A search of crystals that contain caesium for a given effective hole mass

The question in this section is which of 12 crystals that contain caesium has an effective hole mass of 3.095 mₑ, to within 0.100 mₑ. The effective hole mass was calculated one candidate at a time with SCAN in VASP.

For each of the candidates, the band gap is known from previous calculations. These values are given below.

```
candidate   structure  band gap (eV)
CsLi2Sb       Heusler            1.0
CsAu3Se2        P-3m1            2.2
Cs2PtCl6        Fm-3m            2.4
CsHF2          I4/mcm            7.3
CsClO3            R3m            5.9
Cs2AgBiCl6      Fm-3m            2.0
CsLuCdS3         Cmcm            3.2
CsGeI2Br       P4/mmm            0.5
CsLuCdSe3        Cmcm            2.6
CsGaF4          I-4m2            6.5
CsKH2F4          I422            7.2
CsMnSb         P4/nmm            0.9
```

Among crystals that contain caesium, previous results show that the effective hole mass is mostly larger where the band gap is larger, so the choice was guided by the band gap.

The calculation for CsAu3Se2, the first candidate, gives 0.562 mₑ.

As this is too low, a crystal with a larger band gap was needed, and CsClO3, at 5.9 eV, gives 3.081 mₑ.

As this falls within the tolerance, this crystal is the one sought, and no further crystals were examined.